Locating a prescribed substitution energy within a set of oxygen-doped crystals

We seek a crystal with a substitution energy of -0.574 eV, within 0.090 eV, among 11 oxygen-doped crystals. Each candidate is calculated in turn with SevenNet-l3i5+D3(BJ), using SevenNet. The starting point is the distance to the site's neighbours of each candidate, taken from earlier calculations. The table lists them.

```json
[
  {"candidate": "Si3N4", "crystal structure": "P31c", "defect": "O-doped, cell of 28 atoms", "mean distance to neighbours (Å)": 1.7862},
  {"candidate": "Ge3N4", "crystal structure": "P31c", "defect": "O-doped, cell of 28 atoms", "mean distance to neighbours (Å)": 1.9403},
  {"candidate": "YSc4GaN6", "crystal structure": "P2/m", "defect": "O-doped, cell of 24 atoms", "mean distance to neighbours (Å)": 2.2771},
  {"candidate": "ScIn3N4", "crystal structure": "P3m1", "defect": "O-doped, cell of 32 atoms", "mean distance to neighbours (Å)": 2.1808},
  {"candidate": "Ga3P2N", "crystal structure": "P3m1", "defect": "O-doped, cell of 24 atoms", "mean distance to neighbours (Å)": 2.3071},
  {"candidate": "Al2GaF9", "crystal structure": "Cmmm", "defect": "O-doped, cell of 24 atoms", "mean distance to neighbours (Å)": 1.8236},
  {"candidate": "Ga4As2PN", "crystal structure": "I-4", "defect": "O-doped, cell of 32 atoms", "mean distance to neighbours (Å)": 2.0440},
  {"candidate": "B3PN2", "crystal structure": "R32", "defect": "O-doped, cell of 36 atoms", "mean distance to neighbours (Å)": 1.4816},
  {"candidate": "GaN", "crystal structure": "zinc blende", "defect": "O-doped, cell of 32 atoms", "mean distance to neighbours (Å)": 2.0386},
  {"candidate": "ZrAsBr", "crystal structure": "–", "defect": "O-doped, sheet, cell of 36 atoms", "mean distance to neighbours (Å)": 2.1163},
  {"candidate": "LaBN2", "crystal structure": "P-1", "defect": "O-doped, cell of 24 atoms", "mean distance to neighbours (Å)": 1.4156}
]
```

Earlier results for oxygen-doped crystals show that the distance to the site's neighbours and the substitution energy mostly move in opposite directions. This trend guides the choice of candidates.

The search starts with O-doped Ga3P2N, which gives -2.275 eV. This result is too low. A crystal with a smaller distance to the site's neighbours is taken next. This is O-doped GaN, with a distance to the site's neighbours of 2.0386 Å, and it gives -1.506 eV. A linear estimate based on the two most recent results suggests a distance to the site's neighbours of about 1.7132 Å. The nearest remaining crystal is O-doped Si3N4, whose distance to the site's neighbours is 1.7862 Å. It gives -0.980 eV. The value falls short of the target, so the search moves to a smaller distance to the site's neighbours. The next candidate, O-doped B3PN2, has 1.4816 Å. It yields -0.607 eV. This crystal is therefore the one sought, and the search ends.